Using UPET and PET-OMat-S, we sought the share of As replaced by Sb at which the Young's modulus of Al7As4P3 (C2) comes to 101 GPa, with a tolerance of 1 GPa. The possible settings are 25, 50, 75 and 100 %, and no others.

At 50 %, the starting value is 97 GPa. This falls short of the target, but a single run cannot show the direction. At 100 %, the second run yields 89 GPa. From a straight line through the last two runs, the estimate is 25 %. The run at 25 %, nearest to it, gives 101 GPa. That is within tolerance, so no further run is needed. The search took three runs.